The share of S replaced by Se needed for a chosen maximum zone-centre vibration frequency in MgS (rock salt)

Target: a maximum zone-centre vibration frequency of 224.5 cm⁻¹ for MgS (rock salt), with a tolerance of 4.0 cm⁻¹. We vary the share of S replaced by Se and calculate each case with PBEsol in VASP 6.6.1. The available runs are at 0, 50, 75 and 100 % only.

The first run, at 50 %, gives 264.9 cm⁻¹.
Too high, and with a single point the direction is unclear. A second run at 0 % gives 306.5 cm⁻¹.
A straight line through the last two runs reaches the target at about 99 %. The nearest available setting is 100 %, and it gives 223.0 cm⁻¹.
This is close enough to 224.5 cm⁻¹, within the tolerance. The search ends after three runs.